## Finding the biaxial strain in the (0001) plane that gives Al3In2P5 (R3m) a chosen band gap

Which biaxial strain in the (0001) plane gives Al3In2P5 (R3m) a band gap of 0.904 eV? A deviation of up to 0.020 eV is accepted. The band gap is calculated with PBEsol in VASP 6.6.1. Runs are possible only at -2, -1, 0, +1 and +2 %.

The first run, at 0 %, gives 1.007 eV. The value is too high. One run cannot tell the direction. We try +2 % next and get 1.143 eV. The last step went the wrong way. So we try -2 %, on the other side, and get 0.798 eV. The linear estimate from the last two runs is about -0.8 %. We take -1 %, the nearest available, and obtain 0.913 eV. Close enough to the target of 0.904 eV. The search ends after four runs.

Here are all the runs, in the order they were done.

| strain (%) | band gap (eV) |
|---|---|
| 0 | 1.007 |
| 2 | 1.143 |
| -2 | 0.798 |
| -1 | 0.913 |